Calculations with HSE06, carried out in the unnamed code, were used to determine the shear strain between [110] and [001] at which the minimum optical phonon frequency of CoSi2 (fluorite) equals 326.3 cm⁻¹ within 1.0 cm⁻¹. Results exist for the settings 0, +2.25, +4.5 and +6.75 % only. Intermediate settings were not computed.

The run at 0 %, the first of the series, gives 340.7 cm⁻¹.

A value that is too high at the outermost setting leaves only one direction open. This was the outcome of the first run, and the search continued with +4.5 %, which gave 325.9 cm⁻¹.

This value lies within the tolerance of the target, and the search stops after two runs.